Biaxial strain in the (11-20) plane required for a target volume per atom in Zn2Hg2SeS3 (P3m1)

The biaxial strain in the (11-20) plane at which Zn2Hg2SeS3 (P3m1) has a volume per atom of 24.9 Å³ (tolerance 0.1 Å³) is determined from a series of PBE calculations with VASP. Calculations are available only at -1.2, 0, +1.2 and +2.4 %.

Starting at 0 %, the value obtained is 24.3 Å³.

The result is too low. The next setting, +2.4 %, was taken on the side indicated by the fact that stretching a crystal usually gives it more volume. It gave 24.9 Å³.

This is within the tolerance of the target, and the search ends.